For TiWTe8 (P422), we look for the biaxial strain in the (001) plane that brings the strain normal to the plane to 0.29 %, allowing a deviation of 0.07 %, and we do so by running PBEsol calculations in GPAW 26.7.0. Here the choice is limited: a run can be performed at -2.4, -1.2, +1.2 and +2.4 %, and at no other setting.

We begin at +1.2 %, where the calculation yields -0.42 %. So far the result is too low. Physics tells us that a crystal that is stretched in a plane usually gets thinner across it, and following that hint we move to -2.4 %, where the value comes out at 0.67 %. By a linear estimate from the last two runs, the target should lie at about -1.1 %. The run at -1.2 %, the nearest setting available, gives 0.31 %. This meets the target of 0.29 % within the tolerance, which brings the search to an end.